The aim is to find the strain along [0001] under uniaxial stress at which the density of HfPdO3 (R-3) reaches 8.489 g/cm³, within 0.006 g/cm³. This is determined by calculations with PBE in the unnamed code. Calculations are available only at 0, +1, +2 and +3 %.

Starting at 0 % gave 8.595 g/cm³. It is known that stretching a crystal usually lowers its density. Because the current value is too high, +1 % was chosen next, and it yielded 8.558 g/cm³. From a straight line through the last two points, the target is expected at approximately +2.9 %, so the nearest available setting, +3 %, was used next, giving 8.485 g/cm³. This lies within the tolerance, and the search was completed.